Among 12 crystals that contain tin, the goal is a formation energy of −0.570 eV/atom, within 0.100 eV/atom. Candidates are calculated individually with r2SCAN+rVV10 using VASP. From earlier calculations, the volume per atom of each candidate is already known:

\begin{tabular}{lrr}
\hline
candidate & structure & volume per atom (Å³) \\
\hline
GeSnCl2O2 & P4mm & 16.341 \\
TaSn2Se4S2 & P3m1 & 23.970 \\
SrSn3O4 & Cm & 17.433 \\
Sn4TeSe3 & Pm & 28.455 \\
Ge2SnSb2Te6 & R3m & 30.698 \\
MoSnSe4 & P2/m & 23.779 \\
ScTaSn2O6 & Pmm2 & 13.622 \\
Hf3SnO8 & Pm-3m & 10.659 \\
PtSnSe2S2 & Pm & 22.328 \\
Sn4Te2Se3S2O & Pm & 25.521 \\
GeSn & zinc blende & 28.391 \\
SnBiBr & P3m1 & 30.028 \\
\hline
\end{tabular}

Earlier results for crystals that contain tin suggest that a larger volume per atom usually goes with a higher formation energy, and we use that to guide the choice. The first candidate is SrSn3O4, with a formation energy of −1.687 eV/atom. That falls short, so the next candidate is TaSn2Se4S2, with a larger volume per atom of 23.970 Å³. Its result is −0.618 eV/atom. With this result the crystal counts as a match for −0.570 eV/atom, and no further candidates need to be checked.